# Solving for pressure: the minimum direct gap of AlB2N3 (Amm2)

The task: find the pressure at which AlB2N3 (Amm2) has a minimum direct gap of 2.664 eV, to within 0.020 eV. We compute with PBE+D3(BJ) in GPAW. The set of possible settings consists of 0, 1, 2, 3 and 4 GPa and nothing in between.

The first run, at 4 GPa, gives 2.332 eV. We start at the end of the available settings, and the value comes out too low. The remaining settings all lie on one side, so we take 3 GPa next and find 2.395 eV.

Still short of the target, we step further to 1 GPa, which returns 2.554 eV. The linear estimate from the last two runs points to about -0.4 GPa. We run at 0 GPa, the closest available setting, and obtain 2.654 eV. The result meets the target 2.664 eV within the tolerance, and we stop here after four runs.